Which biaxial strain in the (010) plane brings the minimum direct gap of SnSiO4 (Cmmm) to 1.30 eV within 0.02 eV? PBE runs in SIESTA 5.4.2 decide it. Runs are possible only at 0, +0.5, +1 and +1.5 %.

Start at +1.5 %, giving 0.96 eV. With the first run at an end of the range and its value too low, only one direction is left. Running +0.5 % gives 1.19 eV. A straight line through the last two runs reaches the target near +0.02 %. The nearest available setting is 0 %, which gives 1.31 eV. This meets the target: 0 %, with 1.31 eV, after three runs.